### Films that contain manganese: finding a crystal by its net spin moment per atom

The question: which of 10 films that contain manganese has a net spin moment per atom of 0.6 μB, within 0.1 μB? The net spin moment per atom is calculated with r2SCAN in the unnamed plane-wave code, for one candidate at a time. The structures were relaxed beforehand with PBEsol.

Below is the density of states near the Fermi level for each candidate. These values come from earlier calculations.

| candidate | crystal structure | film | DOS within 0.2 eV of the Fermi level (states/eV per atom) |
|---|---|---|---|
| Mn3Sn(0001) | – | 8 Å, Mn at the surface | 0.916 |
| MnCoNiPd(110) | Pmm2 | 4.2 Å | 0.664 |
| Mn2Fe3Co4Ni6(100) | – | 11 Å, Mn at the surface | 0.723 |
| MnCoTeC(100) | Pmn2_1 | 8.8 Å | 0.423 |
| HfMnGe(10-10) | P-62m | 11.3 Å | 0.595 |
| Mn2Fe2Co(010) | Cm | 4.8 Å | 0.807 |
| MnCo2Ni2Pt2W(110) | – | 8 Å, W at the surface | 0.716 |
| MnSb(11-20) | – | 8 Å, Mn at the surface | 0.445 |
| MnFe2Co2(010) | Imm2 | 6.9 Å | 0.802 |
| MnNiSb2(11-20) | – | 8 Å, Ni at the surface | 0.644 |

Earlier results for films that contain manganese show a pattern. Those with a higher density of states near the Fermi level mostly have a larger net spin moment per atom. This guides our choice. Our first choice is Mn3Sn(0001). The calculation gives 2.4 μB. The result is above the target. We move to HfMnGe(10-10), with a lower density of states near the Fermi level of 0.595 states/eV per atom. Its result is 0.9 μB. A lower density of states near the Fermi level should bring the value down. So we try MnSb(11-20), at 0.445 states/eV per atom. The result is 1.8 μB. MnSb(11-20) does not follow the rule of thumb. Its result is further from the target. Other things besides the density of states near the Fermi level matter, so we press on. A lower density of states near the Fermi level should bring the value down. So we try MnCoTeC(100), at 0.423 states/eV per atom. The result is 0.6 μB. So this crystal is the one sought. We stop here.